**Looking among crystals of space group Pmm2 that contain nitrogen for one with the wanted density**

Which of these 14 crystals of space group Pmm2 that contain nitrogen has a density of 11.571 g/cm³, within 0.300 g/cm³? To find out, I calculate the density for one candidate at a time with r2SCAN in GPAW. The mean atomic mass of each candidate is already known and is listed below.

| candidate | mean atomic mass (u) |
|---|---|
| NbVN2 | 43.0 |
| VWN2 | 65.7 |
| TaNbWMoN4 | 76.2 |
| Zr2TaNbN4 | 64.0 |
| TaNb7N8 | 59.0 |
| Nb3MoN4 | 53.8 |
| CrWN2 | 66.0 |
| WMoN2 | 77.0 |
| Zr2HfTiN4 | 58.1 |
| Al2GaBN4 | 23.8 |
| TaNbCN | 75.0 |
| Ti2CN | 30.4 |
| Al3InP3N | 37.8 |
| NbVCN | 42.5 |

What helps here is that, for crystals of space group Pmm2 that contain nitrogen, earlier results show a higher mean atomic mass mostly going with a higher density. I picked candidates on that basis.

1. I started with TaNbWMoN4, which gave 12.103 g/cm³.
2. The value is too high, so the next choice was CrWN2, whose mean atomic mass is lower at 66.0 u. It came out at 11.939 g/cm³.
3. From the two latest results, a straight line suggests a mean atomic mass of roughly 43.1 u. Among the remaining candidates, NbVN2 is closest with 43.0 u. Its result was 7.320 g/cm³.
4. The linear estimate from the last two results is a mean atomic mass of about 64.2 u. The remaining candidate nearest to that is Zr2TaNbN4, at 64.0 u, and it gave 9.451 g/cm³.
5. Too low, so the search moved to a higher mean atomic mass. The next candidate, VWN2 with 65.7 u, gave 11.585 g/cm³.

Since that is close enough to 11.571 g/cm³, this crystal is the one the search was meant to find, and the search ends after five runs.